Search among crystals that contain carbon for a given band gap

Among 9 crystals that contain carbon, the search is for one with a band gap of 6.97 eV within 0.10 eV, using DD-r2SCANH calculations in the unnamed plane-wave code, one candidate at a time. Before these calculations, all structures were relaxed with rVV10.

Each candidate's mean atomic mass, known beforehand, appears in the table below.

```
candidate,structure,mean atomic mass (u)
AgCNO,P2_1/m,37.5
MgH6C2,P2_1/c,6.0
AgCSN,P2_1/m,41.5
Cu2C2SN2O,Pm,28.4
Na2C2SN2O,Pm,18.3
ZnH6C2,P2_1/c,10.6
Au2C2SN2O,Pm,61.8
Ag2C2SN2O,Pm,39.5
HgH6C2,P2_1/c,25.6
```

Among crystals that contain carbon, a higher mean atomic mass has mostly gone with a smaller band gap in earlier results. The choice of candidates follows this trend.

The search opens with HgH6C2, which gives 6.56 eV. The value lies below the target, so the search turns to a lower mean atomic mass and takes Na2C2SN2O, at 18.3 u. This gives 6.98 eV. Thus the crystal being looked for is found after two runs.